For Cd3HgTe3S (R3m), the longitudinal speed of sound is to be brought to 3.418 km/s, within 0.030 km/s, by choice of share of Te replaced by Se. Each run is a calculation with PBEsol in the unnamed plane-wave code. Admissible settings: 0, 33.3, 66.7 and 100 %. No intermediate values can be computed.

The first run, at 33.3 %, gives 3.253 km/s.
Too low, direction unknown. Second run at 0 %: 3.164 km/s.
Fitting a straight line to the last two runs gives roughly 95 %. The closest setting is 100 %, where the value is 3.492 km/s.
A straight line through the last two runs reaches the target at about 77 %. The nearest available setting is 66.7 %, which gives 3.360 km/s.
Result: no setting is within the tolerance. The target 3.418 km/s is bracketed by the neighbours 66.7 % and 100 %, but both miss it. Closest: 66.7 %, with 3.360 km/s. Linear estimate for the target: about 81 %.